Here the aim is to adjust the biaxial strain in the (001) plane until the mean nearest-neighbour distance of Zn2Cd2Te2SeS (Amm2) comes within 0.001 Å of 2.505 Å. Each run is a calculation with PBEsol in VASP. Only the settings -2.4, -1.6, -0.8 and 0 % are available for the calculations.

To begin with, we try 0 %, and the result is 2.510 Å. Our result is too high, and we use what is known to decide the next step. As stretching a crystal usually moves its atoms apart, the appropriate setting is -0.8 %. With it we obtain 2.504 Å. With this result the target is met within the tolerance. In total the search required two runs. If we interpolate between the results, we find that exactly 2.505 Å would be obtained at approximately -0.667 %.